Of 15 crystals that contain barium, we looked for one with a minimum direct gap of 3.300 eV to within 0.200 eV, calculating the minimum direct gap with revPBE in GPAW for one candidate at a time. Structural relaxation had been done separately, with PBE.

The table gives the mean atomic mass of each candidate, known in advance.

\begin{tabular}{lrr}
\hline
candidate & structure & mean atomic mass (u) \\
\hline
BaCaZr2O6 & Cmmm & 46 \\
BaCaZr2O6 & Imm2 & 46 \\
BaSrF4 & R-3m & 50 \\
BaSrMg4Sb4 & P-3m1 & 81 \\
Ba2ScTaO6 & P4/mmm & 60 \\
Ba2TaBiSe6 & Fm-3m & 114 \\
BaMgC2O6 & R-3c & 28 \\
BaF2 & Pnma & 58 \\
Ba2TiSnO6 & Pmm2 & 54 \\
Ba2TiSnO6 & P4mm & 54 \\
Ba2HfTiO6 & P4mm & 60 \\
Ba2TaBiS6 & Fm-3m & 86 \\
Ba3HfTi2O9 & Cmmm & 55 \\
Ba2TaBiO6 & R-3 & 76 \\
BaZr2PbO6 & P4/mmm & 62 \\
\hline
\end{tabular}

In earlier results for crystals that contain barium, the minimum direct gap was mostly smaller when the mean atomic mass was higher. The candidates were chosen with this in mind.

1. The search began with BaSrMg4Sb4, at 1.480 eV.
2. Since the result was too low, we chose BaZr2PbO6, with a lower mean atomic mass of 62 u. It gave 3.410 eV.

It met the target of 3.300 eV, so no further crystals were examined.